# The thickness of a film with (110) faces required for a chosen band gap in CdS (zinc blende)

For CdS (zinc blende), which thickness of a film with (110) faces brings the band gap to 3.226 eV, within 0.030 eV? Each trial is a PBE0@PBE calculation in GPAW. Structure relaxation was done separately, with PBEsol. The available settings are 4.2, 6.2, 8.3 and 10.4 Å. There are no runs at any other setting.

The first calculation, at 4.2 Å, yields 3.765 eV. Too high at an extreme setting means the search can only move one way. The next run uses 8.3 Å and returns 3.336 eV. The last step helped but fell short, so 10.4 Å next. It gives 3.223 eV. That meets the target of 3.226 eV within the tolerance, which ends the search.